Locating the share of Cl replaced by I that yields the required mean nearest-neighbour distance in Cr2Br3Cl3 (single layer)

To find the share of Cl replaced by I giving Cr2Br3Cl3 (single layer) a mean nearest-neighbour distance of 2.511 Å (tolerance 0.009 Å), a series of MS2 calculations was carried out in GPAW. Runs can be carried out at 0, 33.3, 66.7 and 100 %, and nowhere in between.

The search begins at 33.3 %, which gives 2.459 Å. The value is below the target. One run alone does not indicate the direction, so a second is made at 100 %, giving 2.597 Å. On a linear estimate from the two latest runs, the target lies near 58 %. The nearest setting is 66.7 %, giving 2.509 Å. As this is within the tolerance around the target, the search ends.